Which pressure gives Nb (bcc) a mean nearest-neighbour distance of 2.848 Å? We accept results within 0.003 Å. The calculations use the unnamed code with r2SCAN. The available settings are 0, 3, 6 and 12 GPa. Runs at any other setting are not possible.

The first setting is 0 GPa. It gives 2.862 Å.

With the value too high, and knowing that pressure usually brings the atoms closer together, we choose 3 GPa. This run gives 2.847 Å.

The result lies within the tolerance of the target value. We stop.

By interpolation, the setting for exactly 2.848 Å is about 2.80 GPa.